**Biaxial strain in the (010) plane needed for a chosen volume per atom in Zr2TiGeO8 (Cm)**

We look for the biaxial strain in the (010) plane at which Zr2TiGeO8 (Cm) has a volume per atom of 13.326 Å³, within 0.030 Å³. The runs use SevenNet-0 in SevenNet. The search is limited to -3.6, -2.4, -1.2 and 0 %. Runs at other settings are not possible.

Starting at 0 % yields 13.720 Å³. So far the result is too high. We know that stretching a crystal usually gives it more volume. This points to -1.2 %, which gives 13.525 Å³. A linear estimate from the last two runs points to about -2.4 %. We run the nearest setting, -2.4 %, and get 13.329 Å³. This is within the tolerance, so the search ends.